We want the share of O replaced by F at which ZrO2 (P4_2/mnm) has a lattice parameter a of 5.098 Å, within 0.010 Å. To find it, runs are made with r2SCAN in VASP. Only the settings 0, 6.25, 12.5 and 25 % are available for calculation.

Starting at 12.5 %, we obtain 4.950 Å. This is below the target. With only one result, the direction is not yet known, so a second run at 0 % is needed. It yields 4.870 Å. Going in that direction made matters worse. A run at 25 %, on the other side, gives 5.098 Å. The result falls within the tolerance, so no further runs are needed. In all, three runs were made.